### Screening hydrogen interstitials for a target defect formation energy

This search looks among 14 hydrogen interstitials for one whose defect formation energy is 2.3 eV within 0.1 eV, calculating candidates one by one with SevenNet-0+D3(BJ) in SevenNet. Values of the maximum shift of a host atom from earlier calculations are available for all candidates and appear in the table that follows.

```
candidate     crystal structure                            defect  max. shift of a host atom (Å)
SrHfO3                     Pnma  H interstitial, cell of 41 atoms                            0.1
MgCd3O4                   P-43m  H interstitial, cell of 33 atoms                            0.4
CaH2                       Pnma  H interstitial, cell of 25 atoms                            0.1
GeSn3Se6S2                P-3m1  H interstitial, cell of 37 atoms                            0.5
SnS2                  CdI2 type  H interstitial, cell of 28 atoms                            0.2
CaF2                   fluorite  H interstitial, cell of 25 atoms                            0.0
Sb2Te3                     R-3m  H interstitial, cell of 36 atoms                            0.2
Sr6AlGaN6                   P-6  H interstitial, cell of 29 atoms                            0.3
NaTeH6O6F                    R3  H interstitial, cell of 31 atoms                            0.7
Al2Ga3BSb5As                 Cm  H interstitial, cell of 25 atoms                            0.6
NaLiNb2O6                    R3  H interstitial, cell of 41 atoms                            0.3
BiSCl                      Pnma  H interstitial, cell of 25 atoms                            0.4
ZrHf3S8                   P-3m1  H interstitial, cell of 37 atoms                            0.1
HfSi4GeN8                   I-4  H interstitial, cell of 29 atoms                            0.2
```

The choice of candidates was guided by earlier results for hydrogen interstitials, in which a larger maximum shift of a host atom mostly came with a lower defect formation energy.

1. For the first candidate, the H interstitial in CaH2, the calculation gives 1.9 eV.
2. The result is below the target, so the H interstitial in CaF2, with a smaller maximum shift of a host atom of 0.0 Å, is calculated next and gives 2.3 eV.

That places it within the tolerance, and the search concludes after two runs.